Our goal is a crystal with a formation energy of -2.2261 eV/atom, within 0.0600 eV/atom, chosen from 9 crystals that contain caesium. The calculations use r2SCAN+D4 in the unnamed code, and we run them for one candidate at a time.

The following table gives the mean atomic mass of each candidate. These values are known before the search begins.

| candidate | structure | mean atomic mass (u) |
|---|---|---|
| Cs4Br3Cl | Im-3m | 100.85 |
| CsS2O6 | R-3m | 32.56 |
| Cs6TeSF2 | Fm-3m | 99.51 |
| CsCN | Amm2 | 52.98 |
| CsSe2O6 | Fd-3m | 42.98 |
| Cs2BaSi4 | Ima2 | 73.64 |
| CsTe2O6 | Fd-3m | 53.79 |
| CsTe2O6 | R-3m | 53.79 |
| CsS2O6 | Fd-3m | 32.56 |

Let us use what is already known about crystals that contain caesium. For these crystals, earlier results show that a higher mean atomic mass mostly comes with a lower formation energy, and this helps us decide which candidate to try. First we take CsS2O6 (R-3m), for which the formation energy is -0.7570 eV/atom. Since the value exceeds the target, the next candidate should have a higher mean atomic mass. The calculation for Cs6TeSF2, whose mean atomic mass is 99.51 u, gives -1.8831 eV/atom. The result is above the target. Moving to a higher mean atomic mass leads to Cs4Br3Cl, whose mean atomic mass is 100.85 u. The calculation gives -2.1917 eV/atom. This lies close enough to -2.2261 eV/atom, so the search ends with this crystal after three runs.